### Determination of the share of Ge replaced by Si at which Ge3N4 (I-43d) attains a target band gap

The aim is to find the share of Ge replaced by Si at which the band gap of Ge3N4 (I-43d) equals 2.21 eV to within 0.10 eV. Calculations were performed with PBEsol in VASP 6.6.1. The computed settings are restricted to 0, 16.7, 50, 83.3 and 100 %.

A first run was made at 50 %. It gives 2.94 eV. The result lies above the target. A second run at 83.3 %, needed to establish the direction, gives 3.57 eV. A straight line through the last two runs reaches the target at about 11 %. The nearest available setting is 16.7 %, which gives 2.25 eV. This meets the target within the tolerance, so the search terminates.